### Picking from crystals of three elements the crystal closest to a target density

Which of these 11 crystals of three elements has a density of 5.492 g/cm³, within 0.200 g/cm³? We find out by calculating one candidate after another with MACE-MPA-0 in MACE.

The mean atomic mass is known for all candidates. Here it is:

```
candidate  structure  mean atomic mass (u)
ZrTi2C3       I4/mmm                 37.17
MgNi2O4       spinel                 29.38
NbWMo           P3m1                124.23
Y6FeCu3          P-6                 77.99
Ni6Sn2P        P-62m                 68.95
VAgS3            R3c                 51.00
Fe2CoPd         P3m1                 69.26
NbVN2           Imm2                 42.97
ZrNbO4        P4/mmm                 41.35
CdNiO2          R-3m                 50.78
HfSi4C5         Imm2                 35.09
```

Earlier results for crystals of three elements show that those with a higher mean atomic mass mostly have a higher density. That guides the choice here.

The first crystal calculated is Ni6Sn2P. Result: 8.573 g/cm³. The result is above the target, so we move to a lower mean atomic mass. HfSi4C5 has 35.09 u and gives 5.077 g/cm³. A linear estimate puts the required mean atomic mass at about 39.11 u. Among the remaining crystals ZrTi2C3, at 37.17 u, is nearest. Its result is 5.435 g/cm³. So this is the crystal we were looking for.